Calculations with PBE in VASP are used to identify which of 15 crystals that contain magnesium has a band gap of 2.7 eV, to within 0.1 eV. They are done one candidate at a time.

The following table gives the mean nearest-neighbour distance of the candidates, as obtained in earlier calculations.

| candidate | mean nearest-neighbour distance (Å) |
|---|---|
| YMg2PO6 (Cc) | 1.8223 |
| Mg2Zn3CdO6 (Pm) | 2.1463 |
| Li2MgNb2O7 (I4/mmm) | 2.0272 |
| MgHg4S5 (R3m) | 2.5573 |
| MgSc2V2Cd (Cmmm) | 2.7779 |
| Mg2SiSnN4 (Pc) | 1.9166 |
| NaMgVO4 (Cmcm) | 1.8400 |
| LiMgCd (half-Heusler) | 2.8189 |
| Mg2HfSnO6 (P4/mmm) | 2.1803 |
| MgMo (CsCl type) | 2.8077 |
| Mg5CdO6 (P2/m) | 2.1342 |
| Mg3In (Cu3Au type) | 3.1817 |
| MgScSe2I (I-4m2) | 2.6851 |
| MgZnHg2O4 (Pmmm) | 2.3241 |
| MgCd (WC type) | 3.0464 |

The choice is guided by earlier results for crystals that contain magnesium, which show that those with a larger mean nearest-neighbour distance mostly have a smaller band gap. For NaMgVO4, taken first, the result is 3.5 eV. The result exceeds the target. The next candidate therefore has a larger mean nearest-neighbour distance: Mg5CdO6 (2.1342 Å), which gives 2.7 eV. This agrees with the target of 2.7 eV within the tolerance, which identifies the crystal sought after two runs.